# Finding the strain along [100] under uniaxial stress that gives ZrHf3CN3 (Pm) the wanted mean nearest-neighbour distance

At which strain along [100] under uniaxial stress does ZrHf3CN3 (Pm) have a mean nearest-neighbour distance of 2.2657 Å? We accept a deviation of 0.0006 Å. The calculations use PET-OMAD-S in UPET 0.3.1. The available settings are 0, +0.8, +1.6 and +2.4 %. No other values can be used.

We start at 0 %. The result is 2.2574 Å. With +0.8 % we get 2.2615 Å. We chose this setting because the last value was too low and stretching a crystal usually moves its atoms apart.

A linear estimate from the last two runs gives about +1.62 %. The nearest setting available is +1.6 %. There we get 2.2657 Å. This lies within the tolerance. The search took three runs.